Among 12 crystals that contain cerium, we seek one with a bulk modulus of 61 GPa, allowing a deviation of 3 GPa. Each candidate is calculated separately with SevenNet-0, using SevenNet. The table below shows the mean nearest-neighbour distance of every candidate, as known from earlier calculations.

| candidate | mean nearest-neighbour distance (Å) |
|---|---|
| LaCeNi5Cu5 (Amm2) | 2.536 |
| CeGeO4 (I4_1/a) | 1.882 |
| LaCeB4C4 (P4/m) | 1.787 |
| Ce2InO2 (I4/mmm) | 2.569 |
| Ba2CeRuO6 (Fm-3m) | 2.238 |
| LaCeCu2Sn2 (P-3m1) | 2.860 |
| Ce2Ni5Cu5 (Amm2) | 2.525 |
| LaCe2O3 (P-3m1) | 2.497 |
| LaCeCu2Sn2 (P-6m2) | 2.851 |
| CeSnO4 (C2/c) | 2.108 |
| Ce2AsO2 (I4/mmm) | 2.517 |
| Ce2GdO3 (P-3m1) | 2.467 |

Among crystals that contain cerium, earlier results indicate that a larger mean nearest-neighbour distance mostly goes with a lower bulk modulus, so the search was steered by the mean nearest-neighbour distance of each candidate.

For Ce2GdO3, the first crystal tried, the result is 166 GPa. Being above the target, this calls for a larger mean nearest-neighbour distance. The next candidate is therefore LaCeCu2Sn2 (P-3m1), whose mean nearest-neighbour distance of 2.860 Å leads to 60 GPa. That result matches the target of 61 GPa, so this crystal is the one that was sought.